## Finding a crystal with a chosen minimum direct gap among crystals of two elements

There are 16 crystals of two elements to choose from. We look for one with a minimum direct gap of 2.17 eV, within 0.30 eV. The minimum direct gap is calculated with HSE06+D3 in VASP, one candidate at a time. Earlier calculations give the mean nearest-neighbour distance of every candidate. These values are listed below.

| candidate | mean nearest-neighbour distance (Å) |
|---|---|
| HgS (P3_221) | 2.3661 |
| CO2 (R-3c) | 1.1621 |
| HgI (I4/mmm) | 2.6782 |
| GaSe (P-6m2) | 2.4537 |
| SF6 (Im-3m) | 1.5631 |
| SbSe2 (C2/m) | 2.5037 |
| CO2 (Cmce) | 1.1620 |
| CF4 (C2/c) | 1.3254 |
| N2O (Pnma) | 1.1455 |
| HC2 (P2_1/c) | 1.1929 |
| GeBr3 (R-3) | 2.2856 |
| SiS (Cmc2_1) | 2.1438 |
| RuO4 (C2/c) | 1.6699 |
| HgCl2 (fluorite) | 2.8424 |
| Bi2Te3 (R3m) | 3.0830 |
| InS (P6_3/mmc) | 2.5152 |

Earlier results for crystals of two elements show a trend. Those with a larger mean nearest-neighbour distance mostly have a smaller minimum direct gap. We use this to choose the next candidate.

HgI is calculated first. Its minimum direct gap is 2.76 eV.

The last result is too high. We therefore try HgCl2, whose mean nearest-neighbour distance of 2.8424 Å is larger. This gives 2.24 eV.

This is the crystal we were looking for. The search stops here.